We want to find the pressure at which the lattice parameter c of Ta2NbCo9 (P-3m1) reaches 6.1909 Å, within 0.0040 Å. We answer this with calculations using PBEsol in VASP. The runs are limited to 0, 2.5, 5, 7.5 and 10 GPa.

We begin with a run at 0 GPa. It gives 6.2118 Å. The value so far is too high. We know that pressure usually shortens the lattice parameters. So the next run used 5 GPa. It gave 6.1748 Å. A linear estimate from the last two runs gives about 2.8 GPa. The closest setting we have is 2.5 GPa. The run there gives 6.1929 Å. This is within the tolerance, and the search is finished.